This search looked for a crystal among 12 crystals of space group P-62m whose maximum zone-centre phonon frequency without LO shift was 304.77 cm⁻¹ to within 10.00 cm⁻¹. Each candidate was calculated separately with PET-OMat-S in UPET.

The following values of volume per atom, one per candidate, came from earlier calculations.

```
candidate,volume per atom (Å³)
Hf3Co3SiGe2,14.9
Ti3Co3SiGe2,13.5
TaW2N3,10.6
CoSiGe,13.9
Co3W3SiGe2,13.2
Mn3Cu3AsP2,13.3
Mg10InPb,23.5
K5AgTe3,45.0
CrFePt2P2,14.1
GaAu6Si2,17.3
MnPdSi,13.6
Zr3Co3SiGe2,15.3
```

The choice was guided by earlier results for crystals of space group P-62m: in most of them, a larger volume per atom came with a lower maximum zone-centre phonon frequency without LO shift.

MnPdSi was calculated first and gave 439.92 cm⁻¹. To bring the value down toward the target, Mg10InPb was taken next for its larger volume per atom of 23.5 Å³. The result was 218.99 cm⁻¹. A straight line through the last two results gave about 19.7 Å³ for the volume per atom at the target. The candidate left closest to this was GaAu6Si2, at 17.3 Å³, and it gave 188.24 cm⁻¹. Against the rule of thumb, the value for GaAu6Si2 lay further from the target, so volume per atom was not all that counted. More candidates followed. Being too low, the value called for a crystal with a smaller volume per atom. CoSiGe, at 13.9 Å³, was chosen and gave 301.76 cm⁻¹. Its result lay close enough to the target of 304.77 cm⁻¹, so this was the crystal that was looked for.